The task is to find, among 10 crystals of space group Amm2, one whose volume per atom is 10.5 Å³ within 0.5 Å³. Candidates are calculated one by one with HSE06, using VASP 6.6.1.

For every candidate the mean atomic mass is known in advance. The values are given below.

```
candidate     mean atomic mass (u)
Mg4GaInAg2S8                    47
Ba3PbO4                         85
Mg2ScCuS4                       36
VTlF8                           41
Li8SnPbO8                       28
TaTlF8                          54
NbTlF8                          45
ZnIn2SnP4                       67
Li8ZrSnO8                       22
BaSrNi2O4                       51
```

Earlier results for crystals of space group Amm2 show that those with a higher mean atomic mass mostly have a larger volume per atom. This trend guides the choice of candidates.

The first candidate is BaSrNi2O4, whose volume per atom comes out at 14.9 Å³.

This is too high, so a crystal with a lower mean atomic mass comes next: Mg2ScCuS4, with 36 u. It gives 22.1 Å³.

With Mg2ScCuS4, the result departs from the target rather than approaching it. This shows that the mean atomic mass is not all that matters, and the search continues. Since the value exceeds the target, the search moves to Li8ZrSnO8, whose mean atomic mass of 22 u is lower. Its result is 10.5 Å³.

The crystal sought is therefore this one, found within the tolerance of the target after three runs.